Using PBE+D3(BJ) in GPAW, we search for the biaxial strain in the (100) plane at which the minimum direct gap of ZrHfS4 (C2/m) equals 0.668 eV to within 0.005 eV. Here the choice is limited: a run can be performed at -1, -0.5, 0, +0.5 and +1 %, and at no other setting.

The search opens with a run at +1 %, which gives 0.772 eV. The first run was made at one end of the range of settings, and its value came out too high. Only settings on one side of it are left to try, so we turn next to +0.5 %, which gives 0.747 eV.

The straight line through the two most recent runs crosses the target at about -1.08 %. Taking the closest available setting, -1 %, we find 0.666 eV. Since this is within the tolerance of the target, the search ends at this point.